**Searching crystals of space group P4/mmm that contain bromine for a wanted density**

Which of these 10 crystals of space group P4/mmm that contain bromine has a density of 3.1 g/cm³, within 0.2 g/cm³? I answered this with PBE calculations in the unnamed plane-wave code, one candidate after another. I already have the mean atomic mass for all candidates, as follows.

| candidate | mean atomic mass (u) |
|---|---|
| Pd3Bi2Br | 136.19 |
| Ag2IBr | 105.64 |
| RbBr2 | 81.76 |
| TaSBr | 97.64 |
| GeBr5 | 78.69 |
| AgPtBr5 | 100.35 |
| RbZrBr2 | 84.12 |
| MgBr3 | 66.00 |
| Si3Br | 41.04 |
| Mg4Br | 35.42 |

For crystals of space group P4/mmm that contain bromine, earlier results suggest that the density is mostly higher when the mean atomic mass is higher. I pick the next candidate with this in mind. I start with RbZrBr2, which gives 5.2 g/cm³. To bring the value down I go to a lower mean atomic mass: MgBr3 at 66.00 u gives 4.2 g/cm³. The last two results define a straight line that reaches the target at a mean atomic mass of about 46.07 u. Of the candidates not yet calculated, Si3Br (41.04 u) is closest, and its result is 3.7 g/cm³. Too high, so I move to a lower mean atomic mass and pick Mg4Br (35.42 u). The result is 1.9 g/cm³. This entry ends the search. Judging by the computed values and the rule I followed, the target crystal would need a mean atomic mass from 35.42 u to 41.04 u. I could not find an untried candidate within those bounds. Of all results, Si3Br's 3.7 g/cm³ was the closest.